This search finds the thickness of a film with (110) faces that brings the band gap of Rb2ICl (P4/mmm) to 4.36 eV, with a tolerance of 0.01 eV. All runs were done with HSE06@PBE in GPAW. Structural relaxation was done separately, with r2SCAN, ahead of the calculations reported here. Only the settings 5.8, 8.8, 11.7 and 14.6 Å can be used here, so any value in between has to be judged from these runs.

A first calculation at 5.8 Å returns 4.64 eV. Starting from an extreme setting, the first result was too high. Settings on that side are exhausted by definition, so we move inward to 11.7 Å. The result there is 4.44 eV.

Since the last step moved toward the target without reaching it, we go further, to 14.6 Å, and obtain 4.36 eV. This is acceptably close to the target of 4.36 eV, so the search is complete.

For reference, every run is collected in the following table in the order it was carried out.

```
thickness (Å)  band gap (eV)
5.8                     4.64
11.7                    4.44
14.6                    4.36
```